### The pressure at which Sc2AlGaO6 (R3) has the wanted lattice parameter a

Goal: find the pressure at which Sc2AlGaO6 (R3) has a lattice parameter a of 5.06 Å (±0.01 Å). All runs used PBEsol in VASP 6.6.1. Runs are only available at 0, 2.5, 5, 7.5 and 10 GPa.

I started at 0 GPa and got 5.12 Å. So far the result is too high. Because pressure usually shortens the lattice parameters, the setting moves to 5 GPa, which gives 5.09 Å. The last two runs, joined by a straight line, put the target near 10.0 GPa. The closest available, 10 GPa, gives 5.06 Å. That is close enough, so the search stops after three runs.

Every run above is in the table below, in the order it was made.

\begin{tabular}{lr}
\hline
pressure (GPa) & a (Å) \\
\hline
0 & 5.12 \\
5 & 5.09 \\
10 & 5.06 \\
\hline
\end{tabular}